We looked for the pressure at which the lattice parameter c of Nb2Ru9Mo (P4/mmm) comes to 11.517 Å, give or take 0.004 Å. All runs were done with PBEsol in SIESTA. We only have calculations at 0, 2, 4 and 6 GPa, so those are the settings to choose from.

The first run, at 6 GPa, gives 11.488 Å.

So far the result is too low. We know that pressure usually shortens the lattice parameters, so the search moves to 4 GPa. That run gives 11.517 Å.

This lands within the tolerance around the target of 11.517 Å, so no further runs are needed.